Goal: among 11 films with (0001) faces, find one with a surface energy of 2.1 J/m² within 0.1 J/m². Each candidate is calculated in turn with PET-OMAD-S using UPET 0.3.1.

Earlier calculations give the mean nearest-neighbour distance of each candidate:

| candidate | crystal structure | film | mean nearest-neighbour distance (Å) |
|---|---|---|---|
| InAuSn(0001) | R-3m | 15.3 Å | 2.8429 |
| HfPd3(0001) | P6_3/mmc | 16.3 Å | 2.7260 |
| Ir3W(0001) | P6_3/mmc | 8.8 Å | 2.6151 |
| Zr3Al(0001) | P6_3/mmc | 10.0 Å | 2.9554 |
| WPb2(0001) | P6_222 | 7.6 Å | 2.8977 |
| Tl3Pb(0001) | P6_3/mmc | 11.2 Å | 3.3802 |
| ZnSnO3(0001) | R-3 | 14.0 Å | 1.9929 |
| Mn(0001) | hcp | 8.0 Å | 2.3498 |
| Ag(0001) | P6_3/mmc | 7.0 Å | 2.8514 |
| SiO2(0001) | P3_221 | 9.1 Å | 1.5949 |
| NbSi2(0001) | P6_222 | 4.4 Å | 2.5094 |

The choice is guided by earlier results for films with (0001) faces: where the mean nearest-neighbour distance is larger, the surface energy is mostly lower.

With Tl3Pb(0001) as the starting point, the result is 0.3 J/m². With the value too low, NbSi2(0001) is tried next for its smaller mean nearest-neighbour distance of 2.5094 Å. Result: 2.1 J/m². That matches the target of 2.1 J/m², so this is the crystal the search was looking for. Total: two runs.